For Ni2Pt2Si3Ge (Pm), the aim is a strain normal to the plane of −0.9 %, within 0.2 %, and the quantity to be varied is the biaxial strain in the (100) plane. The calculations were carried out at the PET-OMat-S level in UPET 0.3.1. Calculations are, however, available only at -1.6, -0.8, +0.8 and +1.6 %, so the answer must be drawn from these settings alone.

We begin at −1.6 %, which gives 2.0 %. −0.8 % is the setting taken next. The reasoning is straightforward: the value is at present too high, and a crystal that is stretched in a plane usually gets thinner across it. At −0.8 % the calculation gives 1.0 %. A linear estimate from the last two points places the target near +0.72 %, so the next run is at +0.8 %, the closest setting available. It gives −0.9 %. This agrees with the target of −0.9 % to within the tolerance, and the search ends after three runs.